## Minimum optical phonon frequency across crystals of space group I-42d and the search for a target value

Using r2SCAN+D3(BJ) in the unnamed code, the minimum optical phonon frequency of 9 crystals of space group I-42d is calculated one at a time until one comes to 76 cm⁻¹, within 3 cm⁻¹.

Earlier calculations give the mean nearest-neighbour distance for every candidate, as follows:

| candidate | mean nearest-neighbour distance (Å) |
|---|---|
| GaCuSe2 | 2.3999 |
| CuPN2 | 1.7532 |
| SiSe2 | 2.2833 |
| GeSe2 | 2.3661 |
| SiO2 | 1.6124 |
| CuBS2 | 2.0176 |
| AlCuS2 | 2.2639 |
| CuBSe2 | 2.1517 |
| SiS2 | 2.1331 |

The choice was guided by earlier results for crystals of space group I-42d, where those with a larger mean nearest-neighbour distance mostly had a lower minimum optical phonon frequency.

Starting with AlCuS2, the result was 82 cm⁻¹. The value is too high, so the next choice was SiSe2, whose mean nearest-neighbour distance is larger at 2.2833 Å. It came out at 75 cm⁻¹. Since that is close enough to 76 cm⁻¹, this crystal is the one the search was meant to find, and the search ends after two runs.